Matching a chosen band gap within crystals of three elements

A band gap of 2.0 eV, to within 0.1 eV, is wanted from among 11 crystals of three elements. The band gap is worked out in SIESTA with PBEsol+D3(BJ), one crystal at a time. Below are the candidates and their already known mean atomic mass.

\begin{tabular}{lrr}
\hline
candidate & structure & mean atomic mass (u) \\
\hline
AlIn4Sb5 & Imm2 & 109.5 \\
ZnCd3Te4 & P-43m & 114.1 \\
MgHgSe2 & P-4m2 & 95.7 \\
Hg3TeS2 & P3m1 & 132.2 \\
LiInO2 & I4\_1/amd & 38.4 \\
Al7Sb4P3 & Imm2 & 54.9 \\
CdCO3 & R-3c & 34.5 \\
Bi2Te2S & R-3m & 141.0 \\
SrMg2Sb2 & P-3m1 & 76.0 \\
MgZn7O8 & Fm-3m & 38.1 \\
MgCdS2 & P-4m2 & 50.2 \\
\hline
\end{tabular}

Earlier results for crystals of three elements show that those with a higher mean atomic mass mostly have a smaller band gap. This guides the choice here, though the rule is drawn from crystals of three elements only. First candidate: Al7Sb4P3. It gives 0.6 eV. That is too low, so next comes a crystal with a lower mean atomic mass: CdCO3, at 34.5 u. It gives 2.9 eV. A straight line through the last two results puts the target at a mean atomic mass of about 42.5 u. Of those left, LiInO2 comes nearest (38.4 u) and gives 2.0 eV. Having found the crystal that meets the target, the search stops after three runs.